Target: a density of states near the Fermi level of 1.31 states/eV per atom within 0.04 states/eV per atom, among 12 films with (110) faces that contain tantalum. Each candidate is calculated in turn with PBE in VASP. Each candidate's mean nearest-neighbour distance is already known from earlier calculations:

```
candidate,crystal structure,film,mean nearest-neighbour distance (Å)
TaB(110),rock salt,11.4 Å,2.258
Ta(110),bcc,9.3 Å,2.784
Ti4Ta5Ni6(110),–,"11 Å, Ti at the surface",2.576
TaSi2(110),I4/mmm,9.3 Å,2.663
Ta2NbSiC2(110),I4mm,6.6 Å,2.194
Ta2VC3(110),I4/mmm,4.4 Å,2.097
TaNb3(110),Fm-3m,4.7 Å,2.707
TaNbTc2(110),–,"9 Å, Ta at the surface",2.676
TiTaSi4(110),F222,4.2 Å,2.514
Ta2NbC3(110),–,"10 Å, Nb at the surface",2.168
ZrTaC2(110),P4/mmm,6.9 Å,2.235
Hf2Ta5B7(110),–,"11 Å, Hf at the surface",2.283
```

The search is guided by earlier results for films with (110) faces that contain tantalum: where the mean nearest-neighbour distance is larger, the density of states near the Fermi level is mostly higher as well.

First candidate: TaB(110), 0.54 states/eV per atom. Since the target is undershot, the next candidate is Ta(110), whose mean nearest-neighbour distance is larger at 2.784 Å, and it returns 1.31 states/eV per atom. Match found after two runs: this crystal meets 1.31 states/eV per atom within tolerance.